## Matching a required Young's modulus within a set of crystals that contain oxygen

For 12 crystals that contain oxygen, the Young's modulus is calculated with rigid-ion Morse in LAMMPS 22 Jul 2025, candidate by candidate, until one reaches 58.1 GPa within 6.0 GPa.

The table below collects the volume per atom of all candidates, as obtained in earlier calculations.

| candidate | structure | volume per atom (Å³) |
|---|---|---|
| Mg4ZrSnO8 | F-43m | 11.94 |
| Al2GeO5 | Pnma | 10.63 |
| Mg3ZnCoO5 | Imm2 | 9.44 |
| Ba2ZrO4 | I4/mmm | 17.04 |
| Mg2ZrGeO6 | R3 | 10.88 |
| Li4SiO4 | Cmcm | 9.23 |
| SiGeSn2O8 | P-4m2 | 23.59 |
| Ca2GeO4 | P2_1/c | 14.46 |
| Zn2CoO3 | Imm2 | 11.77 |
| MgAl2O4 | R3m | 9.28 |
| Mg3ZnSn2O8 | R-3m | 11.51 |
| MgZn6O7 | R3m | 11.72 |

Among crystals that contain oxygen, a larger volume per atom mostly goes with a lower Young's modulus, according to earlier results. This guides the choice of candidates.

Calculation of Ba2ZrO4 comes first and gives 141.2 GPa. Too high. The next candidate, SiGeSn2O8, has a larger volume per atom of 23.59 Å³ and gives 60.5 GPa. With this value inside the tolerance, the crystal is the one sought, and the workflow finishes after two runs.